The question considered here is which of 9 point defects in crystals that contain iodine has a gap between filled and empty levels of 2.125 eV, within 0.080 eV. The gap between filled and empty levels is calculated for one candidate at a time with r2SCAN+D3(BJ) in VASP. The change in volume per atom of each candidate, known from earlier calculations, is listed in the table below.

\begin{tabular}{lrrr}
\hline
candidate & crystal structure & defect & change in volume (\%) \\
\hline
SbSI & Pnma & Ge-doped, cell of 24 atoms & -0.33 \\
SbSeI & Pnma & 25\% Te & -1.32 \\
Bi2TeI & R-3m & 25\% Pb, −1.6\% biaxial strain in the (0001) plane & -3.39 \\
AgIO4 & I-42m & Se-doped, cell of 24 atoms & -3.95 \\
MgI2 & CdI2 type & Br-doped, cell of 27 atoms & -1.01 \\
SbI3 & R-3 & 25\% Zn & -5.42 \\
SbI3Cl8 & P-1 & 16.7\% Se & 0.63 \\
BiSI & Pnma & Cl-doped, cell of 24 atoms & -1.74 \\
Li4PbSe2I2 & P4/mmm & 25\% Sb & 1.44 \\
\hline
\end{tabular}

The choice follows a trend seen in earlier results for point defects in crystals that contain iodine, in which a larger change in volume per atom mostly goes with a larger gap between filled and empty levels.

The first calculation concerns Br-doped MgI2, and the result is 4.230 eV. This is too high, so a crystal with a smaller change in volume per atom is taken next: Se-doped AgIO4, whose change in volume per atom is -3.95 %. It gives 0.000 eV. According to a linear estimate, a change in volume per atom of approximately -2.47 % should meet the target. The nearest of the remaining crystals is Cl-doped BiSI, whose change in volume per atom is -1.74 %, and the calculation gives 2.082 eV. Since this result is within the tolerance, the crystal in question is the one looked for.